My question here is which of 11 crystals of four elements reaches a minimum direct gap of 1.5 eV, with a tolerance of 0.1 eV. I answered it by calculating candidates one after another with PBEsol in the unnamed code. For each candidate the mean atomic mass is already known. It is listed in the following table.

<table>
<tr><th>candidate</th><th>structure</th><th>mean atomic mass (u)</th></tr>
<tr><td>InAgAsCl</td><td>P3m1</td><td>83.27</td></tr>
<tr><td>YSc2AlO6</td><td>P-6m2</td><td>30.18</td></tr>
<tr><td>Al4SbAs2P</td><td>P3m1</td><td>51.31</td></tr>
<tr><td>Ga4SbAsP2</td><td>Cm</td><td>67.19</td></tr>
<tr><td>B5SbAs3P</td><td>R3m</td><td>43.16</td></tr>
<tr><td>NaTlPb2I6</td><td>P4/mmm</td><td>140.32</td></tr>
<tr><td>AlCd2AuSe4</td><td>I-42m</td><td>95.58</td></tr>
<tr><td>Al4CN2O</td><td>I-42m</td><td>20.49</td></tr>
<tr><td>AlGa4SbAs4</td><td>Cm</td><td>72.73</td></tr>
<tr><td>BaMgSO</td><td>Cmcm</td><td>52.42</td></tr>
<tr><td>Cs2SiI5Br</td><td>I4mm</td><td>112.03</td></tr>
</table>

For crystals of four elements, previous results indicate that the minimum direct gap is mostly smaller when the mean atomic mass is higher. This tells me which candidate to take next.

The first candidate is YSc2AlO6, with a minimum direct gap of 3.5 eV.

Too high. The next choice is therefore AlCd2AuSe4, with a higher mean atomic mass of 95.58 u. Its result is 0.2 eV.

From the last two results, a linear estimate gives a mean atomic mass of about 69.82 u for the target. The candidate left with the closest mean atomic mass is Ga4SbAsP2 (67.19 u), and it gives 0.2 eV.

Too low. The next choice is therefore B5SbAs3P, with a lower mean atomic mass of 43.16 u. Its result is 1.5 eV.

This is the crystal I was looking for, so the search ends here, after four runs.